Sr2HfSnO6 (I4/m), band gap. Want 4.53 eV, within 0.02 eV. Will scan biaxial strain in the (001) plane. PBEsol calculations in VASP 6.6.1. The available settings are -3, -2, -1 and 0 %. Nothing in between can be run.

Started at -1 %. Result: 4.29 eV. Under the target. A second setting is needed, -2 %. Result is 4.44 eV. A line through the last two points hits the target near -2.6 %. Closest option is -3 %. Got 4.54 eV. The result is within the tolerance. The search is finished after three runs.